**The mean nearest-neighbour distance of CsKMgSe2 (P-4m2) as a function of pressure**

A series of r2SCAN calculations in VASP was undertaken to establish the pressure at which the mean nearest-neighbour distance of CsKMgSe2 (P-4m2) lies within 0.006 Å of 2.996 Å. Calculations can be carried out only at the following settings: 0, 1.5, 3 and 4.5 GPa.

The initial run was made at 4.5 GPa and produced 2.871 Å. Because pressure usually brings the atoms closer together, a value that is too low indicates which side of the range to pursue. The run at 3 GPa was chosen on that basis and yields 2.906 Å. On a straight-line estimate through the last two results, the target lies at about −0.9 GPa. The next run was therefore made at 0 GPa, the nearest possible setting, and gave 2.998 Å. The search is therefore complete, having required three runs in total.